### Which biaxial strain in the (001) plane gives the wanted density for SiGe7 (P-43m)

The density of SiGe7 (P-43m) should come to 4.847 g/cm³, within 0.005 g/cm³. The question is which biaxial strain in the (001) plane achieves this. Runs with PBE in GPAW are used to find out. Only -1.5, -1, -0.5 and 0 % can be used. Other settings are not available for runs.

At 0 %, the first calculation gives 4.743 g/cm³. The value so far is too low. It is known that stretching a crystal usually lowers its density. The next setting is therefore -0.5 %. It gives 4.780 g/cm³.

A straight line through the last two runs reaches the target at about -1.41 %. The nearest available setting is -1.5 %. It gives 4.844 g/cm³. That is close enough to 4.847 g/cm³. No further runs are needed.